At which pressure does the Debye temperature of ZnCO3 (R-3c) equal 587.2 K, within 3.0 K? Calculations with PBEsol in VASP settle it. Only 0, 2.5, 5 and 10 GPa can be used. Other settings are not available for runs.

The first run is at 0 GPa. It gives 557.5 K. No setting lies past the one used first. That first value was too low. The search can therefore move in one direction only. It moves to 2.5 GPa, which gives 574.8 K.

The last two runs define a straight line. It meets the target near 4.3 GPa. The run is made at 5 GPa, the nearest setting, and gives 589.2 K. Result at 5 GPa: 589.2 K. It meets the target. The search needed three runs.